**Finding the biaxial strain in the (001) plane at which Ba2NbRuO6 (P4/mmm) reaches a chosen volume per atom**

The task is to find the biaxial strain in the (001) plane at which Ba2NbRuO6 (P4/mmm) has a volume per atom of 13.869 Å³, allowing a deviation of 0.030 Å³. To do so, we perform calculations with SevenNet-l3i5 in SevenNet. The calculations can be carried out only at the following settings: 0, +1, +2 and +3 %.

We begin at +3 % and obtain 14.455 Å³. The current value is too high. From physics we expect the following: stretching a crystal usually gives it more volume. Following this, we continue with +2 % and obtain 14.251 Å³. The last two runs define a straight line, which crosses the target at approximately +0.1 %. At the nearest available setting, 0 %, we obtain 13.884 Å³. This lies within the tolerance, and we stop the search at this point.

To close this part, the runs are shown once more in a single table, in the order in which they were done.

```
strain (%)	volume per atom (Å³)
3	14.455
2	14.251
0	13.884
```